At which shear strain between [001] and [110] does the minimum direct gap of Li3Sb (Fm-3m) reach 2.913 eV, within 0.020 eV? Calculations with GLLB-SC in GPAW 26.7.0 answer this. The structures used here had first been relaxed with r2SCAN. Calculations are available only at the following settings: 0, +1.8, +3.6 and +5.4 %.

The first run, at 0 %, gives 3.367 eV. Starting at an extreme setting gave a value above the target. The remaining candidates therefore all lie on one side, and +1.8 % is tried next. The result is 3.257 eV. The last step did not go far enough. At +5.4 % the result is 2.922 eV. With this value inside the tolerance, no further runs are needed.

The table below lists every run described above, in the order in which it was made.

\begin{tabular}{lr}
\hline
strain (\%) & minimum direct gap (eV) \\
\hline
0 & 3.367 \\
1.8 & 3.257 \\
5.4 & 2.922 \\
\hline
\end{tabular}